The question was which of these 13 crystals that contain sulfur has a band gap of 1.1 eV, give or take 0.2 eV. I ran the candidates one by one with HSE06@PBE in GPAW. Before these runs, the structures were relaxed with a different method, r2SCAN.

These are the known mean atomic masses of the candidates:

```
candidate,mean atomic mass (u)
Mg3ZnS4 (P4/mmm),33.32
Mg3Zn4HgS8 (R3m),49.47
MgCd5SeS5 (Cm),68.80
BaLi2GeS4 (I-42m),44.01
BaSO4 (Cmcm),38.90
ZnIn4CdS8 (F-43m),63.82
BaCSNCl (P2_1/m),46.17
ZnCd2HgS4 (Pc),77.38
Zn3Cd3TeS5 (P3m1),68.44
Pb8Se5S3 (P2/m),134.29
Zn6TeS5 (C2),56.68
WS3 (P4/ncc),70.00
MgPbSeS (P-6m2),85.63
```

The choice follows a trend seen for crystals that contain sulfur: where the mean atomic mass is higher, the band gap is mostly smaller. First up was BaCSNCl. The result was 5.3 eV. Too high. Next was MgPbSeS, with a higher mean atomic mass of 85.63 u. The result was 1.2 eV. That matches 1.1 eV within the tolerance. This is the one. It took two runs.